Crystals that contain zirconium: screening for a target shear modulus

We calculate the shear modulus of 8 crystals that contain zirconium one by one with SevenNet-l3i5 in SevenNet until one reaches 101.43 GPa within 2.00 GPa. For each candidate, the volume per atom is already known from earlier calculations:

```
candidate            volume per atom (Å³)
ZrHf3Si2Ge2 (Pm)                    18.01
Zr10AlSi6Sn (P-31m)                 18.94
Ca2ZrHfO6 (P4/mmm)                  14.12
ZrNb3C2N2 (P-3m1)                   11.54
Zr2HfSiO8 (Cmmm)                    11.73
Ba2SrZr3O9 (P-3m1)                  15.20
Zr2HfMoN4 (Pmm2)                    11.70
Zr2Ta2ReW (C2/m)                    19.34
```

Among crystals that contain zirconium, a larger volume per atom mostly goes with a lower shear modulus, according to earlier results. The search uses this to pick candidates.

Our first calculation, for ZrHf3Si2Ge2, yields a shear modulus of 55.48 GPa. Too low. We therefore turn to Ca2ZrHfO6, whose volume per atom is smaller at 14.12 Å³, and obtain 85.40 GPa. By linear estimate from the last two results, the target lies near a volume per atom of 12.04 Å³. The closest remaining candidate, Zr2HfSiO8 at 11.73 Å³, gives 101.59 GPa. With this result the crystal matches 101.43 GPa, and the search stops after three runs.